At which biaxial strain in the (001) plane does the minimum direct gap of ZrHfO4 (Pmmn) reach 3.81 eV within 0.02 eV? Determined by calculations with vdW-DF-cx in SIESTA. Geometries come from a relaxation with PBEsol. The available settings are limited to -2, -1, 0, +1 and +2 %.

At 0 % the value is 4.15 eV. Too high. One run does not show which way to go, so a second run at −1 %: 4.22 eV. The step went the wrong way. Reversing to +2 % gives 3.81 eV. That matches 3.81 eV within tolerance, and the search stops here, after three runs.